**Adjustment of strain along [001] under uniaxial stress to set the minimum direct gap of SiO2 (C2/c)**

Question: at which strain along [001] under uniaxial stress does the minimum direct gap of SiO2 (C2/c) reach 5.775 eV, within 0.002 eV? The answer is obtained from PW91 calculations in VASP 6.6.1. Structures: relaxed with PBEsol prior to the calculations reported here. Calculations are available only at -1.6, -0.8, 0, +0.8 and +1.6 %.

An initial calculation at 0 % gives 5.758 eV. The result lies below the target. To find out which way the value moves, a run at +1.6 % is made, giving 5.696 eV. A straight line through the last two results puts the target near -0.44 %. At -0.8 %, the nearest setting available, the value is 5.776 eV. This is within the tolerance of the target, and the search ends.

Below, each run described above appears in the order it was made.

\begin{tabular}{lr}
\hline
strain (\%) & minimum direct gap (eV) \\
\hline
0 & 5.758 \\
1.6 & 5.696 \\
-0.8 & 5.776 \\
\hline
\end{tabular}